## Finding a target longitudinal speed of sound among crystals of space group Cmm2

I looked among 12 crystals of space group Cmm2 for a longitudinal speed of sound of 5.79 km/s, within 0.10 km/s. The longitudinal speed of sound was calculated for one candidate after another, with MACE-MPA-0 in MACE. The table below lists the mean nearest-neighbour distance of each candidate, taken from earlier calculations.

```
candidate   mean nearest-neighbour distance (Å)
FeCo7                                     2.478
Hf2NbIrO8                                 2.041
Hf2VIrO8                                  2.001
Li4Mg2SiSn                                2.728
Ni3Pt5                                    2.630
Hf2TaIrO8                                 2.030
Si2GeSnO8                                 1.825
Si5Sn2C                                   2.197
Si5GeSn2                                  2.458
MnFe7B4                                   2.141
Ti2Cr2CN3                                 2.020
AlGa3P2N2                                 2.086
```

I relied on a trend seen in earlier results for crystals of space group Cmm2: where the mean nearest-neighbour distance is larger, the longitudinal speed of sound mostly falls. For the first candidate, Ti2Cr2CN3, the longitudinal speed of sound is 8.05 km/s. The result lies above the target, so the next candidate was FeCo7, with a larger mean nearest-neighbour distance of 2.478 Å. Its result is 5.65 km/s. The linear estimate from the last two results is a mean nearest-neighbour distance of about 2.451 Å. Among the remaining crystals, Si5GeSn2 with 2.458 Å is nearest, and its result is 5.33 km/s. The rule of thumb failed for Si5GeSn2, whose result moved away from the target. The mean nearest-neighbour distance is not the only factor, so I went on with the search. Since the result is too low, the next candidate has a smaller mean nearest-neighbour distance. I chose Si5Sn2C (2.197 Å), which gives 5.01 km/s. The result for Si5Sn2C moved away from the target, against the rule of thumb, so the mean nearest-neighbour distance is not all that counts. I continue the search. Since the result is too low, the next candidate has a smaller mean nearest-neighbour distance. I chose Hf2TaIrO8 (2.030 Å), which gives 5.78 km/s. So this is the crystal that the search was meant to find, reached after five runs.